Among 8 crystals of two elements, a crystal with a maximum atomic spin moment within 0.09 μB of 3.60 μB is sought. Each candidate is calculated in turn with PBEsol, using Elk. Structural relaxation was done separately, with LDA, before these calculations. Values of the density of states near the Fermi level for all candidates were available from earlier calculations and are collected below.

| candidate | structure | DOS within 0.2 eV of the Fermi level (states/eV per atom) |
|---|---|---|
| MnTe | rock salt | 0.78 |
| MnFe | CsCl type | 1.08 |
| MnPt | CsCl type | 0.67 |
| MnPd | CsCl type | 0.59 |
| MnAl | CsCl type | 1.00 |
| CrN | rock salt | 0.90 |
| MnS | rock salt | 0.71 |
| MnSe | rock salt | 0.65 |

The choice is guided by earlier results for crystals of two elements, in which a higher density of states near the Fermi level mostly coincides with a smaller maximum atomic spin moment. A first calculation for MnPd gives 3.72 μB. The value is too high, so we turn to MnSe, whose density of states near the Fermi level is higher at 0.65 states/eV per atom. Its result is 3.85 μB. Against the rule of thumb, the value for MnSe departs from the target. The density of states near the Fermi level is therefore only a partial guide, and the search continues. Being above the target, this calls for a higher density of states near the Fermi level. MnS, at 0.71 states/eV per atom, gives 3.48 μB. A linear estimate from the last two results places the target near a density of states near the Fermi level of 0.69 states/eV per atom. The closest remaining candidate is MnPt, at 0.67 states/eV per atom, with 3.65 μB. With a result inside the tolerance, this is the crystal sought, found after four runs.